Among 14 crystals that contain titanium, one with a Young's modulus of 129.2 GPa (tolerance 8.0 GPa) is sought. Each candidate is calculated separately, PBE in CP2K.

Earlier calculations give the volume per atom of each candidate:

```
candidate,structure,volume per atom (Å³)
TiVGe4,F222,15.70
Ba2TiPbO6,Fm-3m,14.87
TiAl3,Cu3Au type,15.75
BaCa2Ti3O9,Cmmm,12.25
TiFe,CsCl type,12.94
TiCO4,F-43m,16.68
HfTiC2,P4/mmm,11.34
Ba2TiTaO6,P4/mmm,13.67
Ti3Hg,Cu3Au type,17.76
TiAl,P4/mmm,16.24
Ti2WSnS8,C2/m,21.49
TiSi2Ge4Sn,P-42m,24.74
HfTiCo4Ge4,Cmmm,14.39
Ti3AlGe,Pm-3m,20.49
```

Among crystals that contain titanium, a larger volume per atom has mostly gone with a lower Young's modulus in earlier results. The search uses this to pick candidates. Starting with Ba2TiPbO6: 198.0 GPa. The result is too high. Moving to a larger volume per atom, Ti3Hg at 17.76 Å³ gives 128.0 GPa. That is within the tolerance around the target of 129.2 GPa, so this crystal is the answer. The search took two runs.